To find the strain along [0001] under uniaxial stress giving ZnHgSeS (R3m) a mean nearest-neighbour distance of 2.4307 Å (tolerance 0.0005 Å), a series of PBEsol calculations was carried out in GPAW 26.7.0. The settings open to calculation are limited to -3.6, -2.4, -1.2 and 0 %.

The initial calculation, at 0 %, returns 2.4400 Å.

At this stage the result is too high. It is known that stretching a crystal usually moves its atoms apart, so the search moved to -1.2 %, which gave 2.4372 Å.

The last two runs, joined by a straight line, reach the target at approximately -4.0 %. The next run is therefore at -3.6 %, which gives 2.4306 Å.

This lies within the tolerance, so the search ends here.